At which biaxial strain in the (110) plane does the maximum zone-centre phonon frequency without LO shift of Si (diamond) come to 510.0 cm⁻¹, within 1.0 cm⁻¹? This is determined with LDA in ABINIT. Calculations are available for -1.5, -0.75, 0, +0.75 and +1.5 % only.

At 0 %, the first run yields 513.5 cm⁻¹.
The value exceeds the target, but the direction of change cannot be told from a single run. A further run at -0.75 % gives 521.1 cm⁻¹.
The value moved away from the target with the last step. The setting is taken to the other side, to +0.75 %, and gives 509.5 cm⁻¹.
With this, the tolerance is satisfied. In total, three runs were made.
An interpolation between the runs gives about +0.656 % as the setting for exactly 510.0 cm⁻¹.